A crystal of the required change in volume per atom among bismuth-doped crystals

Out of 12 bismuth-doped crystals, the aim was to find one with a change in volume per atom of 3.607 %, allowing 0.200 %. Candidates were calculated one after another with MACE-MPA-0 in MACE.

From earlier calculations, the distance to the site's neighbours was available for all candidates, as shown here.

```
candidate    crystal structure                                                             defect  mean distance to neighbours (Å)
Sr2SnO4                   Cmce                                         Bi-doped, cell of 28 atoms                            2.188
ScVO4                   I4_1/a                                         Bi-doped, cell of 24 atoms                            2.076
RuTeSe                  Pmn2_1                                         Bi-doped, cell of 24 atoms                            2.738
Th2SbN2                 I4/mmm  Bi-doped, −2% biaxial strain in the (001) plane, cell of 25 atoms                            3.883
ZrHfTi2N4                 C2/m                                         Bi-doped, cell of 32 atoms                            2.378
Si2GeSnO8                   Pm                                         Bi-doped, cell of 48 atoms                            2.160
Si2GeO6                     C2                                         Bi-doped, cell of 36 atoms                            2.145
Cd5Hg2Te6Se               Imm2                                         Bi-doped, cell of 28 atoms                            2.874
CdCuAgSiSe4                I-4                                         Bi-doped, cell of 32 atoms                            2.886
Zn2Cd3Se2S3                 Cm                                         Bi-doped, cell of 30 atoms                            2.699
Zn3Cd3SeS5                P3m1                                         Bi-doped, cell of 36 atoms                            2.807
Li2ZnSnSe4                 I-4                                         Bi-doped, cell of 32 atoms                            2.853
```

Among bismuth-doped crystals, earlier results showed that the change in volume per atom was mostly smaller where the distance to the site's neighbours was larger. The search followed this trend.

The search started with Bi-doped RuTeSe. Its change in volume per atom was 2.025 %. The last value fell short of the target, so Bi-doped Sr2SnO4, with its smaller distance to the site's neighbours of 2.188 Å, was calculated next, giving 3.656 %. The result was within the tolerance of the target, which identified this crystal as the one sought.